You wanted to know which of the 10 crystals of space group Pmn2_1 has a volume per atom of 21.706 Å³, within 0.600 Å³. Since the volume per atom has to be calculated for one candidate at a time, I ran them one after another with rev-vdW-DF2 in VASP. For every candidate the mean atomic mass was already available, as the table below shows.

<table>
<tr><th>candidate</th><th>mean atomic mass (u)</th></tr>
<tr><td>PtWSe4</td><td>115.8</td></tr>
<tr><td>NiCuAuSn</td><td>109.5</td></tr>
<tr><td>GeSnO2</td><td>55.8</td></tr>
<tr><td>Sn2SeS</td><td>87.1</td></tr>
<tr><td>HgZnTe2</td><td>130.3</td></tr>
<tr><td>GeSnTe2</td><td>111.6</td></tr>
<tr><td>Tl2NCl</td><td>114.6</td></tr>
<tr><td>GeSnS2</td><td>63.9</td></tr>
<tr><td>MoSeO6</td><td>33.9</td></tr>
<tr><td>GeSnSe2</td><td>87.3</td></tr>
</table>

Among crystals of space group Pmn2_1, a higher mean atomic mass has mostly gone with a larger volume per atom in earlier results, which helped decide which candidate to try.

To begin with I took NiCuAuSn, which gave 15.234 Å³. This was too low, which called for a higher mean atomic mass. I chose HgZnTe2 at 130.3 u, and the result was 36.180 Å³. A straight line through the last two results puts the target at a mean atomic mass of about 115.9 u. Of the crystals left, PtWSe4 comes nearest, at 115.8 u, and it gave 21.311 Å³. This is therefore the crystal the search was meant to find, reached after three runs.